We now seek, among 12 point defects in crystals that contain sulfur, a crystal with a change in volume per atom of −5.484 %, allowing 0.100 %. The change in volume per atom is obtained with PBEsol in the unnamed code for one candidate after another.

We begin from the distance to the site's neighbours of the candidates, available from earlier calculations and listed below.

```
candidate     crystal structure                                                                defect  mean distance to neighbours (Å)
Ag2S3                      Fdd2                                            Cu-doped, cell of 30 atoms                            2.210
ScIn3S6                      R3                                            Sb-doped, cell of 30 atoms                            2.883
ZnS                         R3m                                            Se-doped, cell of 30 atoms                            2.620
Mn2SeS                     C2/m  P-doped, +3.6% biaxial strain in the (11-20) plane, cell of 36 atoms                            2.464
Ti3SeS2                      Cm                                            Sn-doped, cell of 36 atoms                            2.658
CdCu2GeS4                Pmn2_1                                            As-doped, cell of 32 atoms                            2.396
MgIn2S4                  spinel                                            Na-doped, cell of 28 atoms                            2.600
Cd3Ni3S4                     Pm                                                               12.5% P                            2.103
Cu3AsS4                  Pmn2_1                                             I-doped, cell of 32 atoms                            2.695
Mg2Zn2SiGeS8               C2/m                                            Ga-doped, cell of 56 atoms                            2.476
ZnHg3Se2S2                 Pmm2                                            As-doped, cell of 32 atoms                            2.497
Ce2ZrS6                   P-3m1                                             Y-doped, cell of 36 atoms                            2.820
```

The choice is guided by what earlier results show for point defects in crystals that contain sulfur: a larger distance to the site's neighbours usually comes with a larger change in volume per atom.

The search starts with Ga-doped Mg2Zn2SiGeS8. Its change in volume per atom is −0.062 %.

To bring the value down, we move to a smaller distance to the site's neighbours and take Cu-doped Ag2S3, at 2.210 Å. The calculation gives −5.540 %.

The result meets the target of −5.484 % within the tolerance, and this crystal is the one sought.